## Which of the point defects in crystals that contain boron has the wanted substitution energy?

Here it is shown how one of 10 point defects in crystals that contain boron can be found with a substitution energy within 0.10 eV of 3.83 eV. Each calculation is made with PBEsol in the unnamed plane-wave code and covers a single candidate.

For each candidate, the change in volume per atom has been calculated before. The values are as follows.

```
candidate   crystal structure                      defect  change in volume (%)
SiB3                     Imma  Zn-doped, cell of 64 atoms                  1.56
CuBC4N4                 P-43m  Cd-doped, cell of 40 atoms                  4.01
KZn2BBr2O3                R32  Cd-doped, cell of 63 atoms                  1.04
Co3NiB2                  Cmmm  Ga-doped, cell of 36 atoms                  0.85
Mn2AlB2                  Cmmm  Fe-doped, cell of 25 atoms                  0.34
CoMo3B3                  Cmcm  Pd-doped, cell of 42 atoms                  1.35
BaGeB2O6                  R-3   S-doped, cell of 40 atoms                  3.08
NiB                      Cmcm  Cu-doped, cell of 24 atoms                  0.88
GaBO3                    R-3c  Sn-doped, cell of 40 atoms                  4.17
MnIrB2P2                   P1   S-doped, cell of 36 atoms                  1.20
```

The choice of candidates can be guided by earlier results for point defects in crystals that contain boron. In those, the substitution energy was mostly higher when the change in volume per atom was larger.

To begin with, the substitution energy of Zn-doped SiB3 is calculated. It is 3.48 eV.

This result is too low, so a crystal with a larger change in volume per atom is chosen next: S-doped BaGeB2O6, whose change in volume per atom is 3.08 %. It gives 3.89 eV.

This crystal is therefore the one that was looked for, and the search is complete.